**Adjusting the share of Si replaced by Sn to set the volume per atom of Si3Ge3N8 (Pm)**

For Si3Ge3N8 (Pm), we search for the share of Si replaced by Sn that brings the volume per atom to 14.426 Å³ within 0.100 Å³. Each run is a PBEsol calculation in VASP. For this question the available settings are 0, 33.3, 66.7 and 100 %. Intermediate values cannot be run.

The search begins at 0 %, with a result of 11.382 Å³.

Because the first run already sat at the end of the range and came out too low, every remaining setting lies on one side of it. We therefore continued with 33.3 % and obtained 12.215 Å³.

We need to go further in the same direction, and 66.7 % gives 13.336 Å³.

A linear estimate from the last two runs puts the target near 99 %. We run at 100 %, the closest setting available, and get 14.360 Å³.

With this result inside the tolerance, the search is complete. It took four runs in total.